This section describes a search among 12 crystals that contain niobium for a density of 13.971 g/cm³ (tolerance 0.300 g/cm³). Candidates were calculated sequentially with TM in VASP.

The candidates and their known mean atomic mass are as follows.

\begin{tabular}{lrr}
\hline
candidate & structure & mean atomic mass (u) \\
\hline
Ti7NbC4 & R3m & 40 \\
TaNbIn2O8 & P2 & 53 \\
KNbO3 & P4mm & 36 \\
Nb2NiPt & Pmm2 & 110 \\
NbPtRu2 & P4/mmm & 123 \\
LaNbO4 & I4\_1/a & 49 \\
TaNb2N3 & R32 & 68 \\
NbNi & Pmma & 76 \\
LaNbSe4 & I4\_1/a & 91 \\
TaNbN2 & Pmma & 75 \\
TaNbN2 & Pmm2 & 75 \\
NbMoN2 & P-6m2 & 54 \\
\hline
\end{tabular}

The choice of the next candidate draws on earlier results for crystals that contain niobium, in which a higher mean atomic mass was mostly accompanied by a higher density.

The first candidate is TaNbN2 (Pmma), for which the density comes out at 11.820 g/cm³. The result is under the target, so we moved to LaNbSe4, a crystal with a higher mean atomic mass (91 u). Its value is 5.393 g/cm³. The calculation for LaNbSe4 runs counter to the rule of thumb, indicating that factors other than the mean atomic mass also play a role. Since the result is too low, a candidate with a higher mean atomic mass was selected, namely NbPtRu2 (123 u), which gives 13.861 g/cm³. This is the crystal sought, identified after three runs.